A minimum optical phonon frequency of 46.26 cm⁻¹, to within 3.00 cm⁻¹, is wanted from among 12 crystals that contain phosphorus. The minimum optical phonon frequency is worked out in VASP with PBE, one crystal at a time. Earlier calculations give the mean nearest-neighbour distance of each candidate, as listed below.

| candidate | structure | mean nearest-neighbour distance (Å) |
|---|---|---|
| In4As3P | Pmm2 | 2.63 |
| In2PN | P3m1 | 2.30 |
| Li4PH | I4_1/a | 1.98 |
| Ga2In3As4P | Imm2 | 2.57 |
| Al5SbAs3P | Imm2 | 2.49 |
| GaIn3Sb3P | Pmm2 | 2.72 |
| In4SbAsP2 | Amm2 | 2.64 |
| MgAgP | P-62m | 2.64 |
| TaNbAsP | P3m1 | 2.56 |
| Ga5As2P3 | R3m | 2.41 |
| Al2Ga3AsP4 | Imm2 | 2.39 |
| Al3AsP2 | Imm2 | 2.40 |

In earlier results for crystals that contain phosphorus, the minimum optical phonon frequency was mostly lower where the mean nearest-neighbour distance was larger. This rule, limited to crystals that contain phosphorus, informs the selection.

Al3AsP2 is calculated first and gives 110.97 cm⁻¹.

Since the value is too high, GaIn3Sb3P is chosen for its larger mean nearest-neighbour distance of 2.72 Å. Its result is 34.62 cm⁻¹.

Below the target, so the search moves to a smaller mean nearest-neighbour distance. In4SbAsP2, with 2.64 Å, gives 33.91 cm⁻¹.

The result for In4SbAsP2 moved away from the target, against the rule of thumb. So mean nearest-neighbour distance is not all that counts. The search continues. Since the value is too low, Ga2In3As4P is chosen for its smaller mean nearest-neighbour distance of 2.57 Å. Its result is 44.09 cm⁻¹.

This crystal is the one sought. The search is complete after four runs.